### Searching crystals of space group R-3m for a chosen mean nearest-neighbour distance

We had 9 crystals of space group R-3m and wanted one with a mean nearest-neighbour distance of 2.5663 Å, give or take 0.0400 Å. Each candidate took its own PBE+D3(BJ) calculation in CP2K, one after the other. The table below gave the mean atomic mass of each candidate, known before the search started.

| candidate | mean atomic mass (u) |
|---|---|
| GaAlAs2 | 61.64 |
| Al4C3 | 20.57 |
| NaIF2 | 46.97 |
| InAg3O2 | 78.40 |
| P5I2 | 58.38 |
| AgAsS2 | 61.73 |
| Sb2Te3 | 125.26 |
| KNaCl2 | 33.25 |
| NaSbTe2 | 99.99 |

The choice was guided by earlier results for crystals of space group R-3m, where those with a higher mean atomic mass mostly also had a larger mean nearest-neighbour distance.

1. We started with GaAlAs2, which gave 2.6330 Å.
2. With the result above the target, we chose P5I2, which had a lower mean atomic mass at 58.38 u, and got 2.5643 Å.

This was the crystal we wanted, so we stopped there.